Calculations with LDA in VASP determine the lattice parameter a of 14 crystals with the rock-salt structure, one at a time, until one comes to 5.799 Å, within 0.070 Å. The table lists the known mean atomic mass of every candidate.

| candidate | mean atomic mass (u) |
|---|---|
| InAs | 94.9 |
| AlRu | 64.0 |
| InSb | 118.3 |
| AsTe | 101.3 |
| SrO | 51.8 |
| InP | 72.9 |
| NiH | 29.9 |
| YN | 51.5 |
| WC | 97.9 |
| CaSe | 59.5 |
| PbSe | 143.1 |
| InPd | 110.6 |
| TiN | 30.9 |
| SmS | 91.2 |

Earlier data on crystals with the rock-salt structure show that the lattice parameter a is mostly larger where the mean atomic mass is higher. This holds for crystals with the rock-salt structure and directs the search.

InP comes first and gives a lattice parameter a of 5.418 Å. The target lies above this value, so SmS, at a higher mean atomic mass of 91.2 u, is calculated next: 5.633 Å. A linear estimate from the last two results gives a mean atomic mass of about 105.3 u. Of the remaining candidates, AsTe (101.3 u) is closest. It yields 5.814 Å. This is the crystal sought. The search took three runs.